Among 11 films with (10-10) faces, a crystal with a surface energy of 0.402 J/m² within 0.100 J/m² is sought. The surface energy is calculated for one candidate at a time, with PBE in GPAW. The table below lists the mean nearest-neighbour distance of each candidate, taken from earlier calculations.

```
candidate       crystal structure    film  mean nearest-neighbour distance (Å)
InSb(10-10)              wurtzite   4.0 Å                                 2.84
NaS(10-10)                  P-62m  11.1 Å                                 2.47
Al2In(10-10)            CdI2 type  15.9 Å                                 2.86
Si5SnC6(10-10)               P31m   4.8 Å                                 1.83
K(10-10)                 P6_3/mmc   4.1 Å                                 4.58
Li5Bi(10-10)                  R32   9.1 Å                                 2.81
ZnHgSe2(10-10)             P6_3mc  11.0 Å                                 2.50
Ta2C(10-10)             CdI2 type  13.5 Å                                 2.17
NiPdBi2(10-10)              P-3m1   3.7 Å                                 2.70
RbMnBr3(10-10)           P6_3/mmc  13.2 Å                                 2.88
Cu3Sn(10-10)             P6_3/mmc   9.7 Å                                 2.59
```

The choice is guided by earlier results for films with (10-10) faces, in which a larger mean nearest-neighbour distance mostly came with a lower surface energy.

For Al2In(10-10), the first candidate, a surface energy of 0.241 J/m² is obtained.

A smaller mean nearest-neighbour distance is sought because the last value is too low. The candidate Li5Bi(10-10) (2.81 Å) is taken and gives 0.385 J/m².

This is the crystal that was looked for. The search is concluded after two runs.